We seek the pressure at which the Fermi velocity of NbC (rock salt) equals 8.246 ×10⁵ m/s to within 0.010 ×10⁵ m/s. The calculations use PBEsol as implemented in the unnamed plane-wave code. Runs are limited to 0, 2.5, 5, 7.5 and 10 GPa, and no intermediate settings are available.

The first run, at 0 GPa, gives 8.164 ×10⁵ m/s.
A value that is too low at the outermost setting leaves only one direction for the search. The next run therefore used 2.5 GPa, and the value obtained was 8.217 ×10⁵ m/s.
From the last two runs, a linear estimate puts the target at roughly 3.9 GPa. The run at 5 GPa, the nearest available setting, gives 8.268 ×10⁵ m/s.
Between the neighbouring settings 2.5 GPa and 5 GPa the result passes the target of 8.246 ×10⁵ m/s, but neither of them falls within the tolerance. Of the two, 5 GPa comes closest, with 8.268 ×10⁵ m/s. Interpolating linearly, the target would be reached at about 3.9 GPa.